The biaxial strain in the (001) plane at which Mg3Zn3Se5S (Cm) reaches a target density

We sought the biaxial strain in the (001) plane at which the density of Mg3Zn3Se5S (Cm) reaches 3.958 g/cm³, within 0.006 g/cm³, using r2SCAN calculations in VASP 6.6.1. The accessible settings are restricted to 0, +0.75, +1.5 and +2.25 %.

The initial run at +2.25 % resulted in 3.925 g/cm³. So far the result is too low. It is known that stretching a crystal usually lowers its density. The search therefore moves to +1.5 %. There the value is 3.962 g/cm³. This meets the tolerance. In total, the search required two runs.